Tuning the volume per atom of Al2Ga3Bi2Sb3 (R3m) by biaxial strain in the (0001) plane

The study seeks the biaxial strain in the (0001) plane at which Al2Ga3Bi2Sb3 (R3m) has a volume per atom of 29.097 Å³, within 0.090 Å³. We run PBEsol in VASP to find it. Runs are available at -2, -1, 0, +1 and +2 % and at no other setting.

We start at 0 % and obtain 29.965 Å³. The value so far is too high. Since stretching a crystal usually gives it more volume, the search moves to -1 %, which gives 29.523 Å³. The last two runs define a straight line that hits the target at about -2.0 %. We calculate at the nearest available setting, -2 %, which gives 29.085 Å³. That meets the target of 29.097 Å³ within the tolerance, and the search stops after three runs.